The task was to set the share of In replaced by Ga so that LaIn6 (P4/nbm) had a density of 6.74 g/cm³, within 0.03 g/cm³. Calculations with PBEsol in VASP answered it. The available settings were 0, 25, 66.7, 91.7 and 100 %. No others could be used.

At 91.7 %, the first run gave 6.84 g/cm³. That was too high. One run did not show which way to go, so we tried 25 %. It gave 7.32 g/cm³.

The direction was wrong. We tried 100 % instead, on the opposite side. The value was 6.76 g/cm³. This was within the tolerance. The search stopped.